The aim is to find the biaxial strain in the (001) plane at which the minimum direct gap of CdHg3Br8 (P-42m) reaches 3.329 eV, within 0.005 eV. This is determined by calculations with PBE0@PBE in GPAW 26.7.0. Prior to these calculations, the structures had been relaxed using PBE+D3(BJ). No settings other than -2, -1, 0, +1 and +2 % are accessible in the calculations.

The search was started at -2 %, where a value of 3.375 eV was obtained.

A value that was too high was obtained with the first run, which used an extreme setting. Settings on one side only are left to be tried. -1 % was run next and yielded 3.361 eV.

Joining the last two results by a straight line puts the target at roughly +1.3 %. At +1 %, the nearest available setting, the result was 3.315 eV.

A straight line through the last two runs reaches the target at about +0.4 %. The nearest available setting, 0 %, gave 3.341 eV.

No setting meets the target. The target of 3.329 eV lies between the results for the neighbouring settings 0 % and +1 %, but neither is within the tolerance. The closest result, 3.341 eV, was obtained with 0 %. Linear interpolation between the two results reaches the target at about +0.5 %.

The runs are summarised below in chronological order.

| strain (%) | minimum direct gap (eV) |
|---|---|
| -2 | 3.375 |
| -1 | 3.361 |
| 1 | 3.315 |
| 0 | 3.341 |